### Identification of a crystal with a target effective electron mass among crystals that contain phosphorus

A crystal with an effective electron mass of 0.349 mₑ, within 0.010 mₑ, was searched for among 11 crystals that contain phosphorus. To this end, the effective electron mass was computed with ABINIT 10.8.3, using PBEsol, for one candidate at a time.

Earlier calculations provide the minimum direct gap for every candidate. These values are given below.

| candidate | structure | minimum direct gap (eV) |
|---|---|---|
| AlGa2SbP2 | I-4m2 | 0.479 |
| Li2SbPO6 | R-3 | 2.359 |
| KAg2PS4 | I-42m | 1.674 |
| Al3InAs2P2 | P-4m2 | 1.220 |
| Al4AsP3 | P-43m | 1.150 |
| Ga3AsP2 | P3m1 | 1.169 |
| B3PN2 | I-4m2 | 1.488 |
| Ga5SbP4 | I-4m2 | 0.682 |
| Al3AsP2 | P3m1 | 2.352 |
| AlIn2AsP2 | I-4m2 | 0.845 |
| Ga5SbAs2P2 | Imm2 | 0.425 |

Earlier results for crystals that contain phosphorus show that those with a larger minimum direct gap mostly have a larger effective electron mass. This trend was used to guide the choice of candidates. Initially, B3PN2 was calculated, and its effective electron mass was found to be 0.413 mₑ. The result lay above the target. Accordingly, a candidate with a smaller minimum direct gap was selected, namely Al3InAs2P2 (1.220 eV), which gave 0.350 mₑ. Since this result lies within the tolerance, the search was concluded with this crystal.